This part of the work searches over pressure for Ti (fcc) until its volume per atom matches 17.1 Å³ to within 0.1 Å³, using MEAM calculations in LAMMPS. For now, the set of settings we can run is limited to 0, 4, 8 and 12 GPa.

Starting from 0 GPa, we get 17.6 Å³. Our current value is too high, and pressure lowers the volume per atom. That tells us which side to search, so the next setting was 4 GPa, giving 17.1 Å³. That result falls inside the tolerance, which completes the search.